Identifying a crystal of specified density among crystals that contain rhenium

The task is to identify which of 11 crystals that contain rhenium has a density of 5.7 g/cm³, within 0.4 g/cm³. The density is calculated with PBE in VASP, one candidate at a time. The candidates are listed below together with their mean atomic mass, which is known beforehand.

\begin{tabular}{lrr}
\hline
candidate & structure & mean atomic mass (u) \\
\hline
TlRe3 & I4/mmm & 190.75 \\
ScRe & Pmma & 115.58 \\
Nb3ReTe & P4mm & 118.51 \\
ReBi & CsCl type & 197.59 \\
KRe3 & P4/mmm & 149.43 \\
Sr3Re & Cu3Au type & 112.27 \\
LiRe2H3 & P6/mmm & 63.73 \\
ReP2 & P-4m2 & 82.72 \\
ReBr2 & fluorite & 115.34 \\
Sr2Re & P6/mmm & 120.48 \\
BeRe2 & rutile & 127.14 \\
\hline
\end{tabular}

The choice of candidates is guided by earlier results for crystals that contain rhenium, in which a higher mean atomic mass mostly accompanies a higher density. For KRe3, the first candidate, the density comes out as 11.8 g/cm³. Since the result is too high, the search moves to a lower mean atomic mass. The candidate Sr3Re, whose mean atomic mass is 112.27 u, gives 5.7 g/cm³. This crystal therefore meets the target of 5.7 g/cm³, and the search concludes after two runs.